I looked for the biaxial strain in the (0001) plane that brings the Fermi velocity of VNiF (R3m) to 2.633 ×10⁵ m/s, within 0.009 ×10⁵ m/s, using LDA in FLEUR MaX-R8.1 and trying one setting after another. I should add that the structures used here had already been relaxed with PBE. The settings open to us are -2.25, -1.5, -0.75 and 0 %, and no other values can be run.

The first setting was 0 %, with a result of 2.498 ×10⁵ m/s.

With the first run at the very end of the range and its value too low, there was just one direction left to go. -1.5 % came next and gave 2.629 ×10⁵ m/s. Since this lies within the tolerance, the search was complete after two runs.